Finding a target longitudinal speed of sound within crystals of space group R-3

The question is which of 8 crystals of space group R-3 reaches a longitudinal speed of sound of 5.0 km/s, within 0.1 km/s. I compute the candidates one by one with PET-OMat-S in UPET 0.3.1. I already have the mean atomic mass for every candidate, as listed here.

```
candidate,mean atomic mass (u)
La2AlFeO6,45.7
Li2TaPO6,32.2
C,12.0
FeCo3Se8,72.0
Li2TaAsO6,36.6
Co6Ir,78.0
ZnNiC2O6,24.4
Li8NbO6,16.3
```

I chose candidates with this in mind: among crystals of space group R-3, earlier results show that the longitudinal speed of sound is mostly lower where the mean atomic mass is higher.

For Li2TaPO6, the first candidate, I get 7.7 km/s.

The result is too high. I move to a higher mean atomic mass and try La2AlFeO6 (45.7 u), which gives 5.3 km/s.

Too high, so next comes FeCo3Se8 with a higher mean atomic mass of 72.0 u, giving 5.3 km/s.

That is too high, so I take a crystal with a higher mean atomic mass next: Co6Ir, with 78.0 u. It gives 5.0 km/s.

So this crystal is the one I was looking for, found after four runs.